Suppose we need a crystal with a band gap of 1.89 eV, within 0.08 eV, and we have 10 crystals that contain bismuth to choose from. The band gap is calculated with PBEsol in FLEUR, one candidate at a time. Before these calculations, the crystal structures had already been relaxed with a different method, r2SCAN.

The following table lists the candidates together with their mean atomic mass, which is already known.

| candidate | mean atomic mass (u) |
|---|---|
| BiBrO (Pnma) | 101.63 |
| B2BiAs (P-4m2) | 76.38 |
| ScBi (rock salt) | 126.97 |
| V2AlBiO8 (P-1) | 38.82 |
| Sn3Bi (I-42d) | 141.28 |
| Na5Sr2Bi3 (I4/mmm) | 91.71 |
| V2GaBiO8 (P-1) | 42.38 |
| NiBi (NiAs type) | 133.84 |
| TlBiSe2 (I4/mcm) | 142.83 |
| CaMg2Bi2 (P-3m1) | 101.33 |

Earlier work on crystals that contain bismuth shows a trend that helps here, since a higher mean atomic mass tends to come with a smaller band gap. Following this trend, we can pick the next candidate more sensibly.

To get started, we calculate B2BiAs and obtain 0.24 eV. This is too low, so we next try a crystal with a lower mean atomic mass: V2AlBiO8, whose mean atomic mass is 38.82 u. It gives 1.92 eV. That is close enough to 1.89 eV, which makes this crystal the one we wanted. We needed two runs to find it.